For Fe3RuSi4 (R3), the in-plane stress is to be brought to 1.901 GPa, within 0.400 GPa, by choice of biaxial strain in the (0001) plane. Each run is a calculation with PBE in VASP 6.6.1. The calculations are restricted to the settings -1, -0.5, +0.5 and +1 %.

A first calculation at −0.5 % returns −2.234 GPa. The last result is too low, and more stretching needs more tensile stress. Accordingly, +0.5 % is tried next. It yields 2.145 GPa.

The tolerance is met, so no further run is needed. By interpolation between the runs, 1.901 GPa lies at about +0.444 %.